### Search for a specified maximum gap near the Fermi level in iron-doped crystals

The aim is to find, among 13 iron-doped crystals, one whose maximum gap near the Fermi level equals 0.73 eV within 0.07 eV. Candidates are calculated one at a time with r2SCAN, using VASP. Earlier calculations give the distance to the site's neighbours for every candidate, as listed in the following table.

| candidate | crystal structure | defect | mean distance to neighbours (Å) |
|---|---|---|---|
| HfCoBi | half-Heusler | Fe-doped, cell of 24 atoms | 2.68 |
| Si5SnC6 | P31m | Fe-doped, cell of 36 atoms | 2.01 |
| Sr2NiWO6 | I4/m | Fe-doped, cell of 40 atoms | 2.02 |
| GaAs | zinc blende | Fe-doped, cell of 32 atoms | 2.43 |
| CdTe | zinc blende | Fe-doped, cell of 32 atoms | 2.66 |
| SiC | P6_3mc | Fe-doped, cell of 32 atoms | 1.90 |
| Al3InN4 | P-43m | Fe-doped, cell of 32 atoms | 1.97 |
| AlGaIn2As4 | P-42m | Fe-doped, cell of 32 atoms | 2.44 |
| AlN | zinc blende | Fe-doped, cell of 54 atoms | 1.96 |
| ScNbSi2O8 | I-4m2 | Fe-doped, cell of 36 atoms | 1.75 |
| AlGaAsP | R3m | Fe-doped, cell of 28 atoms | 2.39 |
| KAlSiO4 | P6_3 | Fe-doped, cell of 42 atoms | 1.78 |
| VSe | Cmcm | Fe-doped, cell of 32 atoms | 2.64 |

Earlier results for iron-doped crystals show that those with a larger distance to the site's neighbours mostly have a smaller maximum gap near the Fermi level. This guides the choice of candidates.

Fe-doped AlN is calculated first and gives a maximum gap near the Fermi level of 2.04 eV. To lower the result, we select Fe-doped VSe, with a larger distance to the site's neighbours of 2.64 Å. Its value is 0.70 eV. This matches the target of 0.73 eV, so the search ends with this crystal.